Finding the biaxial strain in the (100) plane that gives GaIn2As2P (Imm2) the wanted density

For GaIn2As2P (Imm2), which biaxial strain in the (100) plane gives a density of 4.974 g/cm³ within 0.005 g/cm³? Calculations with PBE in VASP answer this. Results can be obtained only for 0, +0.5, +1 and +1.5 %.

At 0 %, the first calculation gives 5.010 g/cm³. The value so far is too high. Since stretching a crystal usually lowers its density, the next setting is +0.5 %. It gives 4.974 g/cm³. That meets the target of 4.974 g/cm³ within the tolerance. No further runs are needed.